### ZnSe (zinc blende): maximum zone-centre vibration frequency against share of Zn replaced by Be

Runs with PBEsol in the unnamed plane-wave code are used to find the share of Zn replaced by Be at which ZnSe (zinc blende) reaches a maximum zone-centre vibration frequency of 614.53 cm⁻¹. A deviation of up to 20.00 cm⁻¹ is accepted. The runs are limited to 0, 25, 50, 75 and 100 %.

We start at 25 %. The result is 459.89 cm⁻¹. This is too low. One run does not show which way to go. A second run at 0 % gives 213.78 cm⁻¹. The last two runs, joined by a straight line, hit the target near 41 %. The closest available setting is 50 %, which gives 516.15 cm⁻¹. A straight line through the two latest points suggests 66 %. Running at 75 %, as close as the settings allow, gives 554.31 cm⁻¹. Not far enough yet. Continuing in the same direction to 100 % gives 610.27 cm⁻¹. The result lies within the tolerance. No further runs are needed.